Searching among crystals that contain germanium for a given band gap

The goal is a band gap of 5.595 eV, to within 0.200 eV, among 16 crystals that contain germanium. Candidates are calculated one after another with HSE06@PBE in GPAW 26.7.0. The calculations use structures relaxed previously with LDA.

Already available for every candidate is its mean atomic mass:

```
candidate,mean atomic mass (u)
Si5GeN8 (Pm),23.22
ZrGeO4 (Pmmn),37.98
Si3GeO8 (P3m1),23.74
SiGe3 (R3m),61.49
TaAlGe2O6 (Fm-3m),44.92
SiGeO4 (I4_1md),27.45
ZnAg2GeS4 (I-4),60.25
RbKGe2O3 (R-3m),45.40
Ge5SnN8 (I-4),42.42
ZrGeO3 (cubic perovskite),42.37
Si2GeO6 (C2),24.98
Ge3N4 (Fd-3m),39.13
SiGeO4 (Cmmm),27.45
Na4SiGeO6 (Cm),24.06
HfGe2SnO8 (P-1),47.54
Zn4Si3GeAs8 (P-4),63.61
```

In earlier results for crystals that contain germanium, mean atomic masses and band gaps mostly move in opposite directions: a higher mean atomic mass, a smaller band gap. The selection follows this trend. The calculation for Na4SiGeO6, the first candidate, yields 5.373 eV. The result is below the target. We move to a lower mean atomic mass and take Si5GeN8 (23.22 u), which gives 5.709 eV. The crystal fits the target 5.595 eV. The search is finished.